Which of 9 crystals of space group P6_3/mcm has a mean nearest-neighbour distance of 2.570 Å, within 0.020 Å? We answer this by calculating the mean nearest-neighbour distance of one candidate after another with PET-OMAD-S in UPET.

For each candidate, the mean atomic mass is available in advance, as listed below.

\begin{tabular}{lr}
\hline
candidate & mean atomic mass (u) \\
\hline
Y5Ga3 & 81.71 \\
Ba5As3H & 101.38 \\
Ti2Nb3Si3 & 57.34 \\
Ti5Ge3 & 57.15 \\
Hf3Ti2Si3 & 89.43 \\
Sr5As3H & 73.76 \\
Y5Pb3 & 133.27 \\
Nb5Si3 & 68.60 \\
Ba5Bi3 & 164.20 \\
\hline
\end{tabular}

Earlier results for crystals of space group P6_3/mcm show that those with a higher mean atomic mass mostly have a larger mean nearest-neighbour distance. This guides the choice of candidates.

For Ba5Bi3, the first candidate, the mean nearest-neighbour distance comes out as 3.531 Å. Since the result exceeds the target, the next candidate has a lower mean atomic mass. This is Ti2Nb3Si3 (57.34 u), which gives 2.582 Å. This matches the target of 2.570 Å, so the search ends with this crystal.